## Selection of a crystal from crystals that contain titanium by its formation energy

The question is which of 10 crystals that contain titanium has a formation energy of -1.995 eV/atom, within 0.100 eV/atom. The formation energy is calculated for one candidate at a time with PBEsol in VASP. The known values of mean atomic mass for all candidates are given in the following table.

<table>
<tr><th>candidate</th><th>mean atomic mass (u)</th></tr>
<tr><td>TiNbSe4 (Cmmm)</td><td>76</td></tr>
<tr><td>TiWO4 (P-4m2)</td><td>49</td></tr>
<tr><td>Lu4Ti3O12 (R-3)</td><td>54</td></tr>
<tr><td>TiV2RuO8 (C222)</td><td>32</td></tr>
<tr><td>HfTiO4 (Pmmn)</td><td>48</td></tr>
<tr><td>TiMoCN (R3m)</td><td>42</td></tr>
<tr><td>ZrTiGe2 (P2/m)</td><td>71</td></tr>
<tr><td>Ti4Zn3SnO12 (Im-3)</td><td>35</td></tr>
<tr><td>TiTaC (Imma)</td><td>80</td></tr>
<tr><td>Zr6HfTiN8 (P2/m)</td><td>55</td></tr>
</table>

Previous results on crystals that contain titanium were used as a guide. For these, a higher mean atomic mass has mostly been accompanied by a higher formation energy. ZrTiGe2 was calculated first and gives -0.600 eV/atom. This is too high, so a crystal with a lower mean atomic mass is taken next: TiWO4, with a mean atomic mass of 49 u. It gives -2.276 eV/atom. The linear estimate based on the last two points gives a mean atomic mass of about 53 u. Among the candidates not yet calculated, Lu4Ti3O12 is closest at 54 u. It gives -3.396 eV/atom. The result for Lu4Ti3O12 moved away from the target, against the rule of thumb, so mean atomic mass is evidently not all that matters. The search is continued. As the result is below the target, Zr6HfTiN8 was chosen next for its higher mean atomic mass (55 u). This gives -1.954 eV/atom. The result lies within tolerance, so this is the crystal being searched for.